Search among crystals that contain aluminium for a given elastic constant C11

Question: which of 13 crystals that contain aluminium has an elastic constant C11 of 187.56 GPa, within 9.00 GPa? The elastic constant C11 is calculated with PBEsol in Quantum ESPRESSO, one candidate at a time. Table: formation energy of the candidates, from earlier calculations.

| candidate | formation energy (eV/atom) |
|---|---|
| Li2TiAl (Heusler) | 0.084 |
| NbAlCo2 (P4/mmm) | -0.352 |
| Al2Ir (P-62m) | -0.751 |
| AlGa2AsP2 (P3m1) | -0.410 |
| AlCuGe (half-Heusler) | 0.072 |
| TiAlNi2 (Heusler) | -0.630 |
| AlNiCu2 (F-43m) | -0.273 |
| Al2Ru (antifluorite) | -0.283 |
| LaAlGe (I4_1md) | -0.744 |
| Cr3AlN (Pm-3m) | -0.393 |
| AlSb (zinc blende) | -0.125 |
| AlAs (zinc blende) | -0.437 |
| AlInAsP (P3m1) | -0.331 |

Trend for crystals that contain aluminium from earlier results: higher formation energy, mostly lower elastic constant C11. The search follows this trend.

Run 1: NbAlCo2, elastic constant C11 331.61 GPa. Since the result exceeds the target, the search turns to AlSb, whose formation energy is higher, at -0.125 eV/atom. Its result is 81.51 GPa. The straight line through the two latest results reaches the target near a formation energy of -0.221 eV/atom. The nearest candidate left is AlNiCu2, at -0.273 eV/atom, which gives 175.72 GPa. By a linear estimate, the target corresponds to a formation energy of roughly -0.292 eV/atom. Of those left, Al2Ru, at -0.283 eV/atom, is the closest and yields 192.39 GPa. This meets the target within the tolerance, and the search among the crystals ends here.